**Finding the strain along [001] under uniaxial stress that gives Hf4Si2GeSnO16 (P-4m2) a wanted mean nearest-neighbour distance**

At which strain along [001] under uniaxial stress does the mean nearest-neighbour distance of Hf4Si2GeSnO16 (P-4m2) reach 1.793 Å, within 0.001 Å? This is answered with PBEsol calculations in VASP 6.6.1. Only the following settings can be run: -1.6, -0.8, 0, +0.8 and +1.6 %.

We start at 0 % and obtain 1.796 Å. So far the result is too high. From physics we know that stretching a crystal usually moves its atoms apart. Following that, the next run is at -1.6 %, which gives 1.791 Å.

From the last two results, a straight line meets the target at roughly -0.96 %. The run at -0.8 %, the closest available, gives 1.794 Å. That is close enough to the target 1.793 Å, and the search ends after three runs.

The table below lists all runs described above, in the order in which they were made.

| strain (%) | mean nearest-neighbour distance (Å) |
|---|---|
| 0 | 1.796 |
| -1.6 | 1.791 |
| -0.8 | 1.794 |